Among 11 crystals of four elements, the search looks for a band gap of 4.441 eV, within 0.200 eV. Each candidate receives its own calculation with LDA in GPAW 26.7.0. Before these calculations, a relaxation with PBEsol fixed the crystal structures.

The candidates and their known mean atomic masses are as follows.

| candidate | mean atomic mass (u) |
|---|---|
| GaIn2Te2Se (P3m1) | 105.59 |
| Al2GaAs2P (P3m1) | 50.75 |
| Ba2NbBiO6 (Pmm2) | 67.25 |
| Y2SiGeO7 (Cm) | 35.50 |
| TiSiSn2O8 (Cmm2) | 36.78 |
| ScGaCu2O4 (C2/m) | 38.22 |
| LaTaPb2O6 (C2/m) | 83.03 |
| Ca3AsPO8 (R3m) | 27.24 |
| MnCoAs2P2 (P2/m) | 54.28 |
| MnHgTeSe (P3m1) | 115.52 |
| Ga2InBiSb2 (P3m1) | 117.79 |

Among crystals of four elements, a higher mean atomic mass mostly goes with a smaller band gap, according to earlier results. The search uses this to choose candidates.

MnHgTeSe comes first and gives 0.000 eV. Since the value lies below the target, the search picks Ca3AsPO8, whose mean atomic mass of 27.24 u is lower. It gives 4.371 eV. This crystal meets the target of 4.441 eV, so no further candidate follows.